## Data for InAgSn (Cm): density against biaxial strain in the (010) plane

The biaxial strain in the (010) plane at which the density of InAgSn (Cm) comes to 7.722 g/cm³, within 0.010 g/cm³, is sought. Calculations were performed with PBE in CP2K 2026.2. No settings other than -2, -1, 0, +1 and +2 % were considered in the calculations.

The search is started at 0 %, where 7.808 g/cm³ is obtained. The next run used +2 %, which gave 7.719 g/cm³. This setting was chosen on the side indicated by physics, since stretching a crystal usually lowers its density and the preceding value was too high. The target 7.722 g/cm³ is thereby reached within the tolerance, and no further runs were made. Interpolation between the runs places the exact value of 7.722 g/cm³ at about +1.93 %.